Question: which of 13 crystals of space group Cm has a mean nearest-neighbour distance of 2.02 Å, within 0.03 Å? The mean nearest-neighbour distance is calculated with PBE in SIESTA, one candidate at a time. Each candidate is listed with its mean atomic mass, which is already known.

```
candidate    mean atomic mass (u)
Al5Ni2Pt2Ir                 83.47
Ta2NbCN2                    82.47
Ga2InN3                     49.38
SiGe2C                      46.34
TaVAl2O8                    34.49
AlGa3As2P2                  55.99
In6Sb3As2P                 102.92
InAlN2                      42.45
AlIn6As5N2                  79.89
AlGa2N3                     34.74
Al4SbAs2P                   51.31
Cd3TeSeS                    95.98
ZrSi5SnC5                   34.20
```

Among crystals of space group Cm, a higher mean atomic mass mostly goes with a larger mean nearest-neighbour distance, according to earlier results. The choice of the next candidate follows this trend. The first candidate is AlGa3As2P2. Its mean nearest-neighbour distance comes out as 2.42 Å. Too high. Moving to a lower mean atomic mass, ZrSi5SnC5 (34.20 u) is calculated next and gives 1.96 Å. Linear estimate from the last two points: target at a mean atomic mass of about 37.04 u. Closest remaining candidate: AlGa2N3, at 34.74 u. Result: 1.94 Å. For AlGa2N3 the value departs from the target despite its mean atomic mass. Factors other than mean atomic mass play a role, and the search goes on. Since the result falls short of the target, the search turns to InAlN2, whose mean atomic mass is higher, at 42.45 u. Its result is 1.98 Å. By a linear estimate, the target corresponds to a mean atomic mass of roughly 50.16 u. Of those left, Ga2InN3, at 49.38 u, is the closest and yields 2.01 Å. With a deviation from 2.02 Å inside the tolerance, this crystal is the one sought.